The question is which of 13 sheets that contain tin has an effective electron mass of 0.36 mₑ, within 0.02 mₑ. It is answered by calculating the effective electron mass of the candidates one by one, with rev-vdW-DF2 in VASP. From earlier calculations, the minimum direct gap is already available for every candidate. These values are shown below.

| candidate | form | minimum direct gap (eV) |
|---|---|---|
| PtSnSe4 | 3 layers | 0.57 |
| HgSnSe2 | single layer | 0.36 |
| GeSnSb4Te8 | single layer | 0.78 |
| V2Sn3O8 | 3 layers | 2.04 |
| SnSeS | single layer | 1.30 |
| SnPS3 | 2 layers | 1.73 |
| CdSnI3Br | single layer | 2.26 |
| ZnSnSeS | 3 layers | 1.17 |
| Sn4SeS3 | 2 layers | 0.96 |
| GeSnS2 | 4 layers | 0.67 |
| MgSnO2 | 3 layers | 1.94 |
| GeSn2Se3S3 | single layer | 0.51 |
| Ge2Sn2TeS3 | single layer | 0.89 |

For sheets that contain tin, the minimum direct gap and the effective electron mass have mostly risen together in earlier results: a larger minimum direct gap went with a larger effective electron mass. The next candidate is chosen on this basis.

To begin with, the effective electron mass of MgSnO2 is calculated. It is 0.53 mₑ. The value is too high. The next candidate is therefore SnSeS, whose minimum direct gap of 1.30 eV is smaller, and 0.35 mₑ is found for it. Since the result is close enough to the target, 0.36 mₑ, this crystal is taken as the answer.